We seek, among 10 crystals of space group P4/nmm, a crystal whose maximum zone-centre phonon frequency without LO shift is 459 cm⁻¹ to within 20 cm⁻¹. Each candidate is calculated in turn using LDA in SIESTA.

Earlier calculations give the following values of mean nearest-neighbour distance for the candidates.

| candidate | mean nearest-neighbour distance (Å) |
|---|---|
| NaLiSe | 2.69 |
| KMgBi | 3.17 |
| MgO | 1.97 |
| WO3 | 1.83 |
| ZrSO | 2.35 |
| NaAuSe | 2.76 |
| NaCuSe | 2.63 |
| CuI | 2.63 |
| SnO | 2.23 |
| FeS | 2.14 |

Among crystals of space group P4/nmm, a larger mean nearest-neighbour distance mostly goes with a lower maximum zone-centre phonon frequency without LO shift, according to earlier results. The search uses this rule.

The first candidate is CuI. Its maximum zone-centre phonon frequency without LO shift comes out as 182 cm⁻¹. This is too low, so a crystal with a smaller mean nearest-neighbour distance is tried next: SnO, whose mean nearest-neighbour distance is 2.23 Å. It gives 471 cm⁻¹. This is the required crystal. The search took two runs.